### Adjusting the pressure to obtain the required lattice parameter a in Y2InN3 (P-3m1)

This section determines, by PBEsol calculations in SIESTA 5.4.2, the pressure that brings the lattice parameter a of Y2InN3 (P-3m1) to 3.397 Å with a tolerance of 0.004 Å. The available runs are restricted to 0, 5, 10 and 15 GPa.

The search begins at 10 GPa, where the value is 3.371 Å. The value so far is too low. Since pressure usually shortens the lattice parameters, the next setting lies on the side this indicates, and 0 GPa gives 3.428 Å. The last two points, joined by a straight line, meet the target at around 5.4 GPa. Taking the nearest available setting, 5 GPa, the result is 3.398 Å. With this the target of 3.397 Å is met to within tolerance, and no further runs are needed.